# Searching crystals that contain lead for a wanted bulk modulus

The target is a bulk modulus of 46.41 GPa, within 5.00 GPa, among 12 crystals that contain lead. Each candidate's bulk modulus is calculated in turn with PET-OMat-S in UPET.

For each candidate, the volume per atom is known from previous calculations:

```
candidate,volume per atom (Å³)
Pb2Se3S (R-3m),29.205
Ge13Pb3 (P3m1),27.439
YMgAuPb (F-43m),23.660
Sr4Pb3 (I-43d),38.407
PbSe (rock salt),30.044
Ge3SnPb2 (I-4m2),32.292
TiTaPb2O6 (Pmm2),13.213
TiFe2PbO6 (R3),11.944
InPb (CsCl type),29.977
Pb5Te4S (I4/mmm),33.851
Cs2SnPbI6 (P4/m),49.745
Si5PbN8 (I-4),10.928
```

In earlier results for crystals that contain lead, the bulk modulus was mostly lower where the volume per atom was larger. I took this as the guide for the search.

TiTaPb2O6 comes first. The calculation gives 150.23 GPa. The value is too high, so a larger volume per atom is needed. Ge3SnPb2, at 32.292 Å³, gives 40.33 GPa. A straight line through the last two results puts the target at a volume per atom of about 31.236 Å³. Of those left, PbSe comes nearest (30.044 Å³), and it gives 42.51 GPa. That meets the target of 46.41 GPa, and the search stops after three runs.